For GeO2 (P3_221), the band gap should reach 3.13 eV, give or take 0.01 eV. The setting varied is the biaxial strain in the (0001) plane, and each run uses PBE in VASP. Runs are available only at the following settings: -1.2, 0, +1.2 and +2.4 %.

The first run, at 0 %, gives 3.22 eV.

Since the result lies above the target and one run says nothing about the trend, a second run is made at +2.4 %. It yields 3.13 eV.

That is within the tolerance, so the search ends here.